**On the choice of biaxial strain in the (001) plane that gives Si4SnC5 (Imm2) a desired band gap**

Calculations with mBJ in VASP are used to determine the biaxial strain in the (001) plane at which Si4SnC5 (Imm2) attains a band gap of 1.529 eV, to within 0.010 eV. It should be said that the structures were not relaxed in these calculations but had been relaxed beforehand with PBEsol. It should be kept in mind that the available settings are restricted to -1, -0.5, 0, +0.5 and +1 %, and no calculation can be performed between or beyond them.

We begin at 0 %, where the calculation gives 1.657 eV.

As the result is too high and one run is not enough to tell the direction, we try −1 % next, which gives 1.522 eV.

The result falls within the tolerance of the target, and the search is complete after two runs.

The setting that gives exactly 1.529 eV lies, by interpolation between the runs, at about −0.948 %.